The task is to find the pressure at which SrTi2PbS6 (P4/mmm) has a density of 4.74 g/cm³, allowing a deviation of 0.01 g/cm³. To do so, we perform calculations with PBEsol in GPAW. The available settings are limited to 0, 1, 2 and 3 GPa, and the answer must be sought among these.

A first calculation is made at 0 GPa. The result is 4.63 g/cm³. The current value is too low. From physics we expect the following: pressure raises the density. Following this, we continue with 1 GPa and obtain 4.69 g/cm³.

The last two runs define a straight line, which crosses the target at approximately 1.8 GPa. At the nearest available setting, 2 GPa, we obtain 4.74 g/cm³. With this result the target is met within the tolerance. In total the search required three runs.